**Target density for BiSbTe3 (P2_1/m): search over biaxial strain in the (001) plane**

For BiSbTe3 (P2_1/m), the biaxial strain in the (001) plane giving a density of 7.169 g/cm³ within 0.005 g/cm³ is located by calculations with MACE-MPA-0+D3(BJ) in MACE. Calculations are available only at the following settings: -1, -0.5, 0, +0.5 and +1 %.

The search starts at 0 %, with a result of 7.221 g/cm³.

It is known that stretching a crystal usually lowers its density. As the value was too high, the search moved to +1 %, and the result was 7.171 g/cm³. The result agrees with the target of 7.169 g/cm³ within the tolerance, so no further runs were made.